**Finding the share of S replaced by Se that gives PtSnS4 (single layer) the wanted electron affinity**

The question is at which share of S replaced by Se the electron affinity of PtSnS4 (single layer) reaches 4.129 eV, within 0.006 eV. I answer it with PBE0@PBE calculations in GPAW 26.7.0. The crystal structures were relaxed beforehand with PBEsol. The settings open to me are 0, 25, 50, 75 and 100 %. Nothing in between can be run.

The first run, at 50 %, gives 4.154 eV.

Too high. A single run gives no direction, so I added a run at 100 % and got 4.131 eV. This is close enough to the target of 4.129 eV, and the search ends after two runs.